The aim here is to find the strain along [001] under uniaxial stress at which Hf3NbO8 (I-42m) attains a density of 9.71 g/cm³, to within 0.01 g/cm³. The density is computed with PBEsol in SIESTA 5.4.2. It should be kept in mind that the calculations were restricted to -1.5, -1, -0.5 and 0 %.

The search opens with a run at 0 %, which gives 9.68 g/cm³. The current value is too low, and the physics offers a clear guide here: stretching a crystal usually lowers its density. Following this, the search turns to −0.5 %, where the value is 9.72 g/cm³. The value falls within the tolerance, and the search stops here, having used two runs.